This search sought the strain along [0001] under uniaxial stress giving KW3O9 (P6mm) a volume per atom of 14.278 Å³, within 0.010 Å³. All runs used PBE with VASP. Runs were possible only at 0, +0.8, +1.6 and +2.4 %.

The search started at +2.4 %, which gave 14.575 Å³.

The value so far was too high. Since stretching a crystal usually gives it more volume, the next run used +0.8 %, which gave 14.378 Å³.

A straight line through the last two runs reached the target at about -0.01 %. The nearest available setting, 0 %, gave 14.281 Å³.

As this lay within the tolerance, the search stopped here, having used three runs.